Finding the biaxial strain in the (0001) plane that gives BaZnO2 (P3_121) a desired mean nearest-neighbour distance

For BaZnO2 (P3_121), the biaxial strain in the (0001) plane is sought at which its mean nearest-neighbour distance comes to 2.152 Å, within 0.001 Å, by means of PBE calculations performed with VASP. Calculations are available only at -0.75, 0, +0.75 and +1.5 %, so the answer can be given only in terms of these settings.

The first setting tried is 0 %, which gives 2.135 Å. The value obtained so far is too low, and since stretching a crystal usually moves its atoms apart, the next run was placed at +1.5 %, which gave 2.153 Å. The result is thus within the tolerance, which concludes the search after two runs. Interpolation between the calculated points places the setting for exactly 2.152 Å at about +1.417 %.